Matching a required band gap within a set of crystals that contain tin

The task is to find which of 10 crystals that contain tin has a band gap of 2.438 eV, within 0.060 eV. The band gap is calculated with G0W0@PBE in ABINIT, one candidate at a time. A word on the structures: they were relaxed with PBE+D3(BJ) before the calculations reported here. The following table lists the known mean atomic mass of every candidate.

| candidate | structure | mean atomic mass (u) |
|---|---|---|
| TiSnS4 | P-3m1 | 49.1 |
| HfSnSe4 | P-3m1 | 102.2 |
| MoSnS4 | P-6m2 | 57.1 |
| SnSeS | P6_3mc | 76.6 |
| MgSnO2 | P4mm | 43.8 |
| SnS2 | P4_2/nmc | 60.9 |
| ZnSnO2 | P4mm | 54.0 |
| Sn2Se3S | P3m1 | 84.4 |
| SnPbO2 | P4mm | 89.5 |
| GeSnS4 | P2/m | 53.3 |

For crystals that contain tin, previous results indicate that the mean atomic mass and the band gap tend to move in opposite directions, those with a higher mean atomic mass mostly having a smaller band gap. We use this to pick candidates. Starting with TiSnS4, we find a band gap of 1.116 eV. To bring the value up, we move to a lower mean atomic mass and take MgSnO2, at 43.8 u. The calculation gives 2.468 eV. This crystal satisfies the search, which ends here after two runs.